The goal is to find, among 11 crystals that contain indium, one with a shear modulus of 59.85 GPa to within 4.00 GPa. We compute the shear modulus candidate by candidate, using PET-OMAD-S+D3(BJ) in UPET. So we start from what earlier calculations give for the volume per atom of each candidate:

| candidate | structure | volume per atom (Å³) |
|---|---|---|
| AlIn3N4 | Pmm2 | 13.826 |
| InAgW2O8 | P2 | 12.131 |
| Y4ScInN6 | Cm | 13.196 |
| GaInSb2 | Ima2 | 30.372 |
| YScInN3 | Imm2 | 12.386 |
| AlGaInSbAs2 | C2 | 25.594 |
| YSc2InN4 | P4mm | 12.062 |
| In4As3P | Amm2 | 26.671 |
| ScInN2 | P4/mmm | 11.632 |
| Y5InN6 | C2/m | 13.692 |
| YSc2In2N5 | R3m | 12.021 |

So for crystals that contain indium, earlier results say the volume per atom and the shear modulus mostly move in opposite directions. A larger volume per atom tends to mean a lower shear modulus, and we pick on that basis.

First up is GaInSb2, at 23.11 GPa. The result lies below the target. The next candidate therefore has a smaller volume per atom, namely In4As3P at 26.671 Å³, and gives 26.38 GPa. This undershoots. The search turns to AlGaInSbAs2, whose volume per atom is smaller at 25.594 Å³. The result is 25.94 GPa. So AlGaInSbAs2 is a step the wrong way, which tells us there's more to this than the volume per atom. To bring the value up, AlIn3N4 with a smaller volume per atom (13.826 Å³) is calculated next: 60.48 GPa. That matches 59.85 GPa, so the search ends here after four runs.